To find the pressure that gives Cu (fcc) a density of 8.844 g/cm³ (within 0.020 g/cm³), we ran a series of MACE-MPA-0 calculations in MACE. For this question, the choice is limited to 0, 1.5, 3 and 6 GPa, since those are the only settings at which runs are possible.

A first calculation at 3 GPa returns 8.947 g/cm³. The current value is too high, and pressure raises the density. This points to 0 GPa as the next setting. The run gives 8.753 g/cm³. A straight line through the last two runs reaches the target at about 1.4 GPa. The nearest available setting is 1.5 GPa, which gives 8.851 g/cm³. This falls inside the tolerance, so no further runs are needed. In total the search took three runs.